At which pressure the minimum direct gap of Zn4TeSe2S (Pmm2) comes to 1.19 eV, within 0.01 eV, is settled here by calculations with LDA in GPAW 26.7.0. Only the settings 0, 1, 2 and 4 GPa were available for the runs.

With 0 GPa as the first setting, the result is 1.00 eV.
Because the opening run already used the outermost setting and came out too low, the search could move in one direction only. The next run used 1 GPa, with the result 1.05 eV.
From a straight line through the last two points, about 3.8 GPa should reach the target. Running at the nearest setting, 4 GPa, gives 1.19 eV.
Since this result is close enough to the target of 1.19 eV, the search ends.